The search covers 11 crystals of two elements. Its aim is a density of 15.349 g/cm³, within 0.500 g/cm³. Each step is one calculation with PBE in VASP 6.6.1.

The candidates and their known mean atomic masses are listed below.

<table>
<tr><th>candidate</th><th>structure</th><th>mean atomic mass (u)</th></tr>
<tr><td>Li2Cu</td><td>R3m</td><td>26</td></tr>
<tr><td>NbCr</td><td>R-3m</td><td>72</td></tr>
<tr><td>LuMg3</td><td>Cu3Au type</td><td>62</td></tr>
<tr><td>PbF2</td><td>fluorite</td><td>82</td></tr>
<tr><td>Ga4N</td><td>Pm-3m</td><td>59</td></tr>
<tr><td>CuIr</td><td>WC type</td><td>128</td></tr>
<tr><td>BeAu2</td><td>I4/mmm</td><td>134</td></tr>
<tr><td>IrW</td><td>P4/mmm</td><td>188</td></tr>
<tr><td>Ge5Sn3</td><td>Cm</td><td>90</td></tr>
<tr><td>SiGe</td><td>Pmna</td><td>50</td></tr>
<tr><td>Si3Sn</td><td>R3m</td><td>51</td></tr>
</table>

For crystals of two elements, the mean atomic mass and the density tend to rise together. A higher mean atomic mass usually means a higher density. The search uses this pattern.

1. The first candidate is NbCr. Its density comes out as 7.833 g/cm³.
2. The value is too low. The search moves to a higher mean atomic mass. For BeAu2, with 134 u, the result is 15.247 g/cm³.

This result meets the target of 15.349 g/cm³. The search ends with this crystal.